Picking one of the crystals that contain thorium by its maximum zone-centre phonon frequency without LO shift

We want to find, among 13 crystals that contain thorium, one with a maximum zone-centre phonon frequency without LO shift of 84 cm⁻¹, give or take 20 cm⁻¹. I calculate the maximum zone-centre phonon frequency without LO shift with r2SCAN in the unnamed code for one candidate after the other. We already have the volume per atom of each candidate from earlier calculations. I have listed them here:

| candidate | volume per atom (Å³) |
|---|---|
| ThNi2Si2 (I4/mmm) | 15.77 |
| ThBi (CsCl type) | 30.56 |
| ThTi2O6 (C2/c) | 12.16 |
| Th2TeN2 (I4/mmm) | 22.18 |
| ThGa2C (R-3m) | 19.25 |
| ThGa2 (I4_1/amd) | 22.18 |
| ThCu2 (P6/mmm) | 19.17 |
| Th3Al2 (P4/mbm) | 27.56 |
| ThCd2 (P6/mmm) | 25.50 |
| ThP (CsCl type) | 22.51 |
| Th2Ag (I4/mcm) | 28.04 |
| ThPtSn (half-Heusler) | 26.17 |
| ThO2 (Pnma) | 13.73 |

Earlier results for crystals that contain thorium show that those with a larger volume per atom mostly have a lower maximum zone-centre phonon frequency without LO shift, so I used that to guide the choice.

Starting with ThP, the result was 186 cm⁻¹. The result lies above the target. The next candidate was ThCd2, with a larger volume per atom of 25.50 Å³, and it gave 143 cm⁻¹. Drawing a straight line through the last two results, the target should lie near a volume per atom of 29.60 Å³. The closest remaining candidate is ThBi (30.56 Å³), which gave 96 cm⁻¹. Since that is close enough to 84 cm⁻¹, this crystal is the one the search was meant to find, and the search ends after three runs.